Matching a wanted effective electron mass among crystals of three elements

This report tracks a search among 8 crystals of three elements for an effective electron mass of 0.336 mₑ within 0.010 mₑ, using PBE in PySCF, one candidate per run. The crystal structures were relaxed beforehand with r2SCAN. Known minimum direct gap of the candidates, from earlier calculations:

```
candidate,structure,minimum direct gap (eV)
HfSi7C8,Pm,1.849
AlGa2Sb3,P3m1,0.306
AlGa2P3,P3m1,1.794
AlGa2As3,P3m1,0.779
Pb3SeS2,I4/mmm,0.385
Cs2IBr,P4/mmm,3.850
CsSnBr3,cubic perovskite,0.597
CsGeBr3,cubic perovskite,0.654
```

Earlier results for crystals of three elements show that those with a larger minimum direct gap mostly have a larger effective electron mass. This guides the choice. We start with AlGa2As3. Its effective electron mass comes out as 0.051 mₑ. Too low. We move to a larger minimum direct gap and take HfSi7C8 (1.849 eV), which gives 0.423 mₑ. The last two results, joined by a straight line, point to a minimum direct gap near 1.599 eV. Among those left, AlGa2P3 at 1.794 eV is closest, and it gives 0.385 mₑ. The search has ended without a match. The results so far and the search rule put the wanted minimum direct gap between 0.779 eV and 1.794 eV, but no untried candidate falls in that range. The closest result came from AlGa2P3, with 0.385 mₑ.